Among 10 crystals that contain tantalum, I search for a formation energy of -2.034 eV/atom within 0.100 eV/atom, using PBEsol in Quantum ESPRESSO for one candidate after another. I already have the mean atomic mass for every candidate, as listed here.

```
candidate  structure  mean atomic mass (u)
Ta2SiGe       Pmc2_1                   116
Zr3Ta5C8        R-3m                    80
TaNb3W4         Cmmm                   149
TaWMo3P5        P3m1                    81
SrTaO3        I4/mcm                    63
TaN         wurtzite                    97
Mg4Ta2O9         P-3                    40
Ta2Nb3N5       P-6m2                    71
TaSbO5        Pmc2_1                    55
TaBO4       I4_1/amd                    43
```

Earlier results for crystals that contain tantalum show that those with a higher mean atomic mass mostly have a higher formation energy. I used this to choose among the candidates.

My first calculation is for Ta2Nb3N5 and gives -1.370 eV/atom.

Since the value is above the target, I choose TaSbO5, whose mean atomic mass is lower at 55 u. Its result is -2.048 eV/atom.

This is the crystal I was looking for.